## Search among crystals of space group P3_121 for a target band gap

The aim is to find, among 12 crystals of space group P3_121, one with a band gap of 6.2 eV ± 0.3 eV. Candidates are calculated one by one with HSE06@PBE in GPAW 26.7.0. Relaxation of the structures was done earlier with r2SCAN, not with the method used here. We already have the mean atomic mass for every candidate, as follows.

```
candidate	mean atomic mass (u)
AlAsO4	27.7
AlNO4	17.5
Te	127.6
HgSe	139.8
HgTe	164.1
InNO4	32.1
InSbO4	50.1
Se	79.0
BNO4	14.8
HfO2	70.2
HgS	116.3
CdF2	50.1
```

For crystals of space group P3_121, a higher mean atomic mass mostly goes with a smaller band gap. The choice of candidate follows this.

1. CdF2 is calculated first. The band gap is 4.3 eV.
2. To bring the value up, a crystal with a lower mean atomic mass is chosen. This is AlNO4 (17.5 u), which gives 7.8 eV.
3. A linear estimate from the last two results gives a mean atomic mass of about 32.4 u. The closest remaining candidate is InNO4 (32.1 u), which gives 3.6 eV.
4. The linear estimate for the mean atomic mass is about 23.1 u. AlAsO4 comes closest among the remaining candidates, at 27.7 u. Result: 6.2 eV.

This crystal is the one that was looked for.